**Using the strain along [010] under uniaxial stress to reach a target transverse strain for MoO3 (Cmcm)**

Here we want to know what strain along [010] under uniaxial stress brings the transverse strain of MoO3 (Cmcm) to 0.06 %, within a tolerance of 0.01 %. Each step is a calculation with rev-vdW-DF2 using VASP 6.6.1. In this tutorial, the only settings we can run are -1, -0.5, +0.5 and +1 %.

At +0.5 %, the first run comes out at −0.03 %. So far the value is too low. Since a crystal that is stretched in one direction usually shrinks across it, the next setting should lie on the side this points to, so we try −0.5 %. It gives 0.03 %. Using a straight line through the two latest results, the estimate is about −1.00 %. The closest setting we can use is −1 %, and it yields 0.06 %. Since this lies within the tolerance, no further runs are needed.